Worked exercise: setting the elastic constant C11 of BaS (rock salt) through the pressure

The exercise asked at which pressure the elastic constant C11 of BaS (rock salt) reached 150.19 GPa, within 3.00 GPa. Calculations with PBEsol in Quantum ESPRESSO 7.5 were used to answer it. Calculations were limited to the settings 0, 2, 4 and 6 GPa.

The first run, at 0 GPa, gave 105.89 GPa. With the first run at the end of the available range and its result too low, every remaining candidate lay on one side. We took 2 GPa next and obtained 127.84 GPa. From the last two runs, a linear estimate put the target at about 4.0 GPa. The nearest setting we could use was 4 GPa. It gave 149.05 GPa. The value was within the tolerance of the target, which ended the search.